The question is which biaxial strain in the (001) plane brings the minimum direct gap of Al2O3 (C2/m) to 4.64 eV, within 0.01 eV. Calculations with TPSS in VASP answer it. These calculations start from structures relaxed with PBE. Runs are possible only at 0, +0.5, +1 and +1.5 %.

Run one is at 0 %. It gives 4.82 eV.

The first setting lay at the edge of the range. The resulting value was too high. The search could only continue in one direction. It continued with +0.5 %. The value there is 4.73 eV.

A straight line through the last two results points to roughly +1.00 %. The next run uses +1 %, the nearest setting. It yields 4.64 eV.

This is close enough to 4.64 eV. The search is complete.